**Target density among crystals of space group P-3m1**

The search covers 13 crystals of space group P-3m1, with a target density of 4.5 g/cm³ and a tolerance of 0.4 g/cm³. The density of one candidate at a time is calculated with r2SCAN in VASP. For every candidate, the mean atomic mass is known in advance, as listed here.

| candidate | mean atomic mass (u) |
|---|---|
| Si2Sn | 58 |
| KNaBr2 | 55 |
| Cd3Ag2Au3Pd4 | 131 |
| La2TeS2 | 94 |
| Ag3Bi2SbO6 | 80 |
| Ga3Ag2 | 85 |
| Cu3Pt2 | 116 |
| AlCo2Si2 | 40 |
| GaCu2BiO4 | 59 |
| Pb6SeS5 | 124 |
| Ba2Ti3PbO9 | 51 |
| RbKZrF6 | 37 |
| NiRu5 | 94 |

As a guide, earlier data on crystals of space group P-3m1 show that the density is mostly higher for those whose mean atomic mass is higher. The calculation for GaCu2BiO4, chosen first, gives a density of 7.1 g/cm³. With the result too high, the search turns to a lower mean atomic mass. AlCo2Si2, with 40 u, gives 5.6 g/cm³. Linear estimation from the last two results places the target near a mean atomic mass of 26 u. The closest remaining candidate is RbKZrF6, at 37 u, which gives 3.7 g/cm³. The search ends without a match. From the results so far and the rule that guided the search, the wanted crystal should have a mean atomic mass between 37 u and 40 u, but none of the untried candidates lies in that interval. The closest result was that of RbKZrF6, at 3.7 g/cm³.